## Finding the strain along [1-100] under uniaxial stress that gives Te (P3_221) the wanted volume per atom

Which strain along [1-100] under uniaxial stress gives Te (P3_221) a volume per atom of 32.61 Å³, within 0.01 Å³? Calculations with PET-OMat-S+D3(BJ) in UPET 0.3.1 will tell us. Before guessing, remember that the setting can only be -4.5, -3, -1.5 and 0 %, because those are the runs we are able to do.

At 0 %, the first calculation comes out at 32.74 Å³. We are too high at this point. The physics helps here: stretching a crystal usually gives it more volume. So we move to −1.5 %, and that gives 32.61 Å³. So we are within the tolerance of the target and can stop here.